Picking out a crystal of wanted refractive index from crystals of space group I-4

Which of 11 crystals of space group I-4 has a refractive index of 1.597, within 0.040? We calculate the refractive index one candidate at a time with r2SCAN in the unnamed plane-wave code.

From earlier calculations, the band gap of every candidate is already known:

| candidate | band gap (eV) |
|---|---|
| NaGaSnS4 | 2.9 |
| ZnGa2Se4 | 2.0 |
| BPO4 | 8.3 |
| ZnAl2Se4 | 2.9 |
| NaCdAgSiS4 | 1.9 |
| ZnIn2Se4 | 1.5 |
| Si4GeC5 | 1.8 |
| MgZnAlCuTe4 | 1.9 |
| MgCdSn2P4 | 1.3 |
| HfGe5N8 | 1.9 |
| MgCdGe2P4 | 1.8 |

The choice is guided by earlier results for crystals of space group I-4: where the band gap is larger, the refractive index is mostly lower. For NaGaSnS4, the first candidate, the result is 2.132. Above target, so we choose a larger band gap. BPO4 (8.3 eV) gives 1.590. Here the search ends, since this is the crystal that was looked for.